Screening crystals of space group P2_1/m for a target band gap

Which of 13 crystals of space group P2_1/m has a band gap of 2.09 eV, within 0.10 eV? To find out, we calculate the band gap of one candidate after another with PBEsol in SIESTA 5.4.2. These calculations start from structures that had previously been relaxed with PBE. The following table lists the candidates together with their known mean atomic mass.

```
candidate,mean atomic mass (u)
FeCo,57.4
HfTiO4,48.4
Ti4CoNiCu2,54.5
PdPtSiGe,100.6
GeSn2N4,52.3
TaNbO5,50.6
InAu2Sb,157.6
NiPdSi2,55.3
CaMgH4,11.4
ScAlInN3,38.1
Si2GeN4,26.4
CsPH2O4,28.7
PbSeO3,66.8
```

Earlier results for crystals of space group P2_1/m show that those with a higher mean atomic mass mostly have a smaller band gap. This guides the choice of the next candidate.

We start with HfTiO4, which gives 2.84 eV. The result lies above the target. We therefore move to a higher mean atomic mass and calculate FeCo (57.4 u), which yields 0.00 eV. From a linear estimate through the last two results, the target lies near a mean atomic mass of 50.8 u. The closest remaining candidate is TaNbO5, at 50.6 u, which gives 2.04 eV. This is the crystal that was looked for, so the search ends here.